The question addressed here is at which share of La replaced by Y the density of LaAlO3 (cubic perovskite) comes to 5.262 g/cm³, allowing a deviation of 0.060 g/cm³. Calculations with SevenNet-0, run in SevenNet 0.13.0, are used to answer it. The settings available for runs are 0, 25, 50, 75 and 100 %, and each run uses exactly one of them.

Starting at 0 %, the value obtained is 6.415 g/cm³.
The search began at one end of the settings, where the result turned out too high. Only one direction was left open after that, and the following run, at 25 %, gave 6.151 g/cm³.
The previous step was in the right direction but too small. A run further on, at 75 %, returns 5.594 g/cm³.
That step moved toward the target without reaching it. Going further in the same direction, the run at 100 % gives 5.301 g/cm³.
This meets the target of 5.262 g/cm³ within the tolerance, and the search stopped after four runs in total.